**Picking out one of the crystals of space group R-3m that contain selenium by its density**

The goal is a density of 7.92 g/cm³, with a tolerance of 0.20 g/cm³, among 8 crystals of space group R-3m that contain selenium. We work through them one by one with MACE-MPA-0 calculations in MACE.

Here's the mean atomic mass of each candidate, known before we start.

```
candidate  mean atomic mass (u)
Cs4SeS                    107.1
Pb7Se5S2                  136.4
HgPbSe2                   141.4
NaScSe2                    56.5
GaCuSe2                    72.8
LiDySe2                    81.8
AgBiSe2                   118.7
Ag2PSe                     81.4
```

The choice is guided by earlier results for crystals of space group R-3m that contain selenium, in which a higher mean atomic mass mostly came with a higher density.

For the first run we take LiDySe2 and get 5.81 g/cm³. The result is below the target, so we pick a crystal with a higher mean atomic mass, namely AgBiSe2 at 118.7 u, and get 7.79 g/cm³. That meets the target: AgBiSe2 gives 7.79 g/cm³, after two runs in total.